Determination of the pressure that gives Ta2NbVC3 (R3m) a specified lattice parameter a

Calculations with MACE-MPA-0 in MACE are used to find the pressure at which the lattice parameter a of Ta2NbVC3 (R3m) comes to 3.101 Å, to within 0.002 Å. Calculations are available only at 0, 5, 10 and 15 GPa.

Starting at 0 GPa, the calculation gives 3.124 Å. Because pressure usually shortens the lattice parameters, a value that is too high points to 5 GPa as the next setting. This run gives 3.111 Å. A linear estimate from the last two runs places the target at about 8.8 GPa. The run is made at 10 GPa, the nearest available setting, and gives 3.100 Å. This lies within the tolerance, and no further runs are required.